The goal is to find the strain along [100] under uniaxial stress that gives BaSrTi2O6 (Pm) a uniaxial stress of 1.7 GPa, within 0.2 GPa. Calculations with PET-OMAD-S in UPET 0.3.1 are used for this. Results can be computed for -3, -1.5, +1.5 and +3 %, but not for any other setting.

At −3 %, the first run gives −5.1 GPa. So far the result is too low. Since more stretching needs more tensile stress, the next setting should be +1.5 %. The run with +1.5 % gives 1.1 GPa. The last step went the right way but not far enough. The next run is therefore at +3 %, further on. It gives 2.1 GPa. The settings +1.5 % and +3 % are neighbours. The target of 1.7 GPa lies between their results. Neither result is within the tolerance. The closest one is +3 %, with 2.1 GPa. A straight line between the two results reaches the target at about +2.4 %.